We search for the share of Pb replaced by Hg that brings the bulk modulus of PbTe (rock salt) to 60 GPa, with a tolerance of 1 GPa. Each run uses PBEsol in VASP. The calculations can be set up for the following settings and no others: 0, 25, 50, 75 and 100 %.

A first run at 0 % returns 45 GPa. The first result, taken at an end of the range, was too low. This leaves only one direction open. Running with 50 % gives 47 GPa.

The direction was right, the step too short. Going further to 75 % gives 53 GPa. The step helped but was too small. At 100 % the result is 60 GPa. This meets the target of 60 GPa within the tolerance, and the search stops.